This search varies the thickness of a film with (010) faces for FeAs2 (Pnnm). The target mean nearest-neighbour distance is 2.3316 Å, within 0.0005 Å. Each run is a calculation with PET-OMat-S+D3(BJ) in UPET. The available settings are 8.8, 11.7, 14.7 and 17.6 Å. No other setting can be run.

The search starts at 11.7 Å. The result is 2.3274 Å. The result lies below the target. A second run at 17.6 Å is needed to find the direction. It gives 2.3315 Å. This lies within the tolerance. The search is complete after two runs.